Among 10 films with (111) faces, one with a surface energy of 1.301 J/m² (tolerance 0.040 J/m²) is sought. Candidates are calculated one after the other with EAM in LAMMPS. Earlier calculations provide the mean nearest-neighbour distance for every candidate, as summarised below.

```
candidate,crystal structure,film,mean nearest-neighbour distance (Å)
Fe3Pd(111),Cu3Au type,8.6 Å,2.57
AgPt3(111),Cu3Au type,4.5 Å,2.62
Nb(111),bcc,7.5 Å,2.65
FePd3(111),Cu3Au type,6.7 Å,2.67
Ag(111),fcc,7.0 Å,2.87
AgAu3(111),Cu3Au type,7.0 Å,2.80
Ag3Au(111),Cu3Au type,7.0 Å,2.83
TaAg3(111),Cu3Au type,7.2 Å,2.81
Pd(111),fcc,20.5 Å,2.72
MgAg3(111),Cu3Au type,4.7 Å,2.81
```

Earlier results for films with (111) faces show that those with a larger mean nearest-neighbour distance mostly have a lower surface energy. This guides the choice of the next candidate.

We start with AgAu3(111), which gives 0.944 J/m².

Since the value is too low, the next candidate is Pd(111), with a smaller mean nearest-neighbour distance of 2.72 Å. Its result is 1.215 J/m².

From a linear estimate through the last two results, the target lies near a mean nearest-neighbour distance of 2.69 Å. The closest remaining candidate is FePd3(111), at 2.67 Å, which gives 1.565 J/m².

The search was stopped after three runs. Its rule, together with the values obtained, points to a mean nearest-neighbour distance somewhere between 2.67 Å and 2.72 Å, and no untried candidate lies there. The closest result was the one for Pd(111), which gave 1.215 J/m².